We have 11 indium-doped crystals, and we want to find one with a change in volume per atom of 2.2 %, within 0.1 %. The change in volume per atom is calculated with LDA in the unnamed code, one candidate at a time. Before we begin, it helps to look at the distance to the site's neighbours of each candidate. The values come from earlier calculations and are shown below.

| candidate | crystal structure | defect | mean distance to neighbours (Å) |
|---|---|---|---|
| Ti2Ga | P6_3/mmc | In-doped, cell of 36 atoms | 2.82 |
| VZn3 | Cu3Au type | In-doped, cell of 32 atoms | 2.70 |
| GaCuGe2O6 | R3 | In-doped, cell of 40 atoms | 2.11 |
| SnPb2Se3 | P-1 | In-doped, cell of 24 atoms | 2.95 |
| Pt2SiGe | Pmc2_1 | In-doped, cell of 32 atoms | 2.73 |
| Mg2ZnCd2HgTe6 | C2 | In-doped, cell of 36 atoms | 2.82 |
| RuSi | CsCl type | In-doped, cell of 32 atoms | 2.61 |
| CdPbTe2 | R-3m | In-doped, cell of 28 atoms | 3.08 |
| HfMnO3 | R3c | In-doped, cell of 40 atoms | 2.33 |
| Si3Ge3Sn2C2 | R3m | In-doped, cell of 30 atoms | 2.27 |
| Co3Pd | Pmm2 | In-doped, cell of 32 atoms | 2.58 |

Among indium-doped crystals, a larger distance to the site's neighbours mostly goes together with a smaller change in volume per atom, as earlier results show. This gives us a useful hint for choosing the next candidate. Our first choice is In-doped HfMnO3, and the calculation gives 1.8 %. Too low. So the next pick has a smaller distance to the site's neighbours. In-doped Si3Ge3Sn2C2, with 2.27 Å, gives -0.1 %. Here the rule of thumb fails: In-doped Si3Ge3Sn2C2 takes us away from the target. The distance to the site's neighbours is a useful guide, but not the only thing that counts. We go on to the next step. Since the value is too low, a crystal with a smaller distance to the site's neighbours is chosen next. This is In-doped GaCuGe2O6, with 2.11 Å, and it gives 2.2 %. That is within the tolerance, which means we have found the crystal we wanted.